# Picking one crystal from crystals of space group R3m by its minimum direct gap

This search goes through 11 crystals of space group R3m, one at a time, until one shows a minimum direct gap of 6.699 eV within 0.200 eV. Method: G0W0@PBE in VASP 6.6.1. Geometries come from an earlier relaxation with r2SCAN.

The table gives the mean atomic mass of each candidate, known in advance.

| candidate | mean atomic mass (u) |
|---|---|
| Bi3AsSe3 | 134.1 |
| GeSnSeS | 75.6 |
| Al2SbP | 51.7 |
| Al2O3 | 20.4 |
| CsYBr2Cl2 | 75.4 |
| InAlSb2 | 96.3 |
| RbClO3 | 33.8 |
| Tl3AsSe3 | 132.1 |
| Na3SbSeS3 | 45.7 |
| AlInAs2 | 72.9 |
| AgNO3 | 34.0 |

Guide for the choice: in earlier results for crystals of space group R3m, mean atomic mass and minimum direct gap mostly move in opposite directions, a higher mean atomic mass with a smaller minimum direct gap.

A first calculation for Al2SbP gives 1.235 eV. That is below the target, so the next candidate should have a lower mean atomic mass: Al2O3, whose mean atomic mass is 20.4 u. It gives 6.698 eV. The search ends here, with this crystal as the answer.